Density as a criterion for choosing among crystals that contain cobalt

For 10 crystals that contain cobalt, the density is not yet known. The crystal that reaches 7.1 g/cm³, within 0.3 g/cm³, is located by calculating the candidates successively with PBE in the unnamed code. The mean atomic mass is already known for each candidate and is listed below:

| candidate | structure | mean atomic mass (u) |
|---|---|---|
| FeCo3 | Cu3Au type | 58.2 |
| YCoO3 | P4mm | 39.2 |
| Fe3Co4Ni2Si3 | P-3m1 | 50.4 |
| AlCo2W | P4/mmm | 82.2 |
| MnFeCoNi | P4mm | 57.1 |
| NaCoO2 | R-3m | 28.5 |
| Al4Fe2CoNi | P4/mmm | 42.2 |
| CoW2Si | F-43m | 113.7 |
| Co4B3 | C2/c | 38.3 |
| Co3Cu2Pt3 | R3m | 111.1 |

Among crystals that contain cobalt, a higher mean atomic mass has generally gone together with a higher density in earlier results, and the search makes use of this.

The first candidate is YCoO3, for which the density comes out as 5.9 g/cm³. The value lies below the target. The search therefore turns to Fe3Co4Ni2Si3, whose mean atomic mass of 50.4 u is higher, and obtains 7.5 g/cm³. According to a linear estimate, a mean atomic mass of approximately 47.6 u should meet the target. The nearest of the remaining crystals is Al4Fe2CoNi, whose mean atomic mass is 42.2 u, and the calculation gives 6.0 g/cm³. The search ends without a match. From the results so far and the rule that guided the search, the wanted crystal should have a mean atomic mass between 42.2 u and 50.4 u. None of the untried candidates falls in that range. The closest result was that of Fe3Co4Ni2Si3, at 7.5 g/cm³.